This record addresses the following question: at which pressure does the maximum atomic spin moment of CrN (I4/mmm) reach 2.017 μB, within 0.005 μB? The answer is determined by calculations with PBEsol in GPAW. Calculations are available only at the following settings: 0, 2.5, 5 and 10 GPa.

A first calculation at 0 GPa gives 2.069 μB. The search began at the end of the range of settings. That result exceeded the target, which leaves settings in only one direction. Accordingly, 5 GPa followed, with a result of 2.018 μB. The search therefore ends, having required two runs in total.